### A search for a target minimum optical phonon frequency of NbN (NiAs type) by adjusting the biaxial strain in the (0001) plane

For NbN (NiAs type), the biaxial strain in the (0001) plane is varied until the minimum optical phonon frequency reaches 188 cm⁻¹ within 2 cm⁻¹, with each run calculated by PBEsol in VASP. The choice is limited to -2, -1, 0, +1 and +2 %, because runs were possible only at these settings.

The first run, at 0 %, gives 178 cm⁻¹.

This is too low, and one run does not show which way to go, so a second run is made at +2 %. It gives 159 cm⁻¹.

From a straight line through the last two runs, the target should be reached near −1.1 %. The run at −1 %, the nearest available setting, gives 187 cm⁻¹.

The difference from the target is within the tolerance, and the search was complete after three runs.